The task is to pick out, from 9 films with (001) faces that contain germanium, one with a density of states near the Fermi level of 0.46 states/eV per atom within 0.02 states/eV per atom. The candidates are calculated singly with PBEsol in the unnamed plane-wave code.

We already have the mean nearest-neighbour distance for all candidates from earlier work, as follows.

```json
[
  {"candidate": "Pt4SiGe2Sn(001)", "crystal structure": "–", "film": "11 Å, Sn at the surface", "mean nearest-neighbour distance (Å)": 2.46},
  {"candidate": "YGe3(001)", "crystal structure": "Cmcm", "film": "5.8 Å", "mean nearest-neighbour distance (Å)": 2.61},
  {"candidate": "CoNiSiGe(001)", "crystal structure": "P2_1", "film": "9.1 Å", "mean nearest-neighbour distance (Å)": 2.31},
  {"candidate": "LaTiGe2(001)", "crystal structure": "Cmcm", "film": "4.1 Å", "mean nearest-neighbour distance (Å)": 2.68},
  {"candidate": "TiSiGe(001)", "crystal structure": "–", "film": "9 Å, Ge at the surface", "mean nearest-neighbour distance (Å)": 2.53},
  {"candidate": "TaSiGe(001)", "crystal structure": "–", "film": "8 Å, Ge at the surface", "mean nearest-neighbour distance (Å)": 2.65},
  {"candidate": "CoNi2IrSi2Ge2(001)", "crystal structure": "–", "film": "9 Å, Ir at the surface", "mean nearest-neighbour distance (Å)": 2.33},
  {"candidate": "Ta2NbSi2Ge2C2(001)", "crystal structure": "–", "film": "13 Å, C at the surface", "mean nearest-neighbour distance (Å)": 2.16},
  {"candidate": "Ti2Ta2NbSi2Ge2(001)", "crystal structure": "–", "film": "13 Å, Ti at the surface", "mean nearest-neighbour distance (Å)": 2.60}
]
```

Previous calculations on films with (001) faces that contain germanium show a pattern: where the mean nearest-neighbour distance is larger, the density of states near the Fermi level is mostly higher as well. This steers our choice.

First up is LaTiGe2(001), with a density of states near the Fermi level of 1.41 states/eV per atom.

The value is too high, so we went for CoNiSiGe(001), which has a smaller mean nearest-neighbour distance of 2.31 Å. It gives 0.46 states/eV per atom.

The search ends with CoNiSiGe(001), whose result of 0.46 states/eV per atom meets the target. In all, it needed two runs.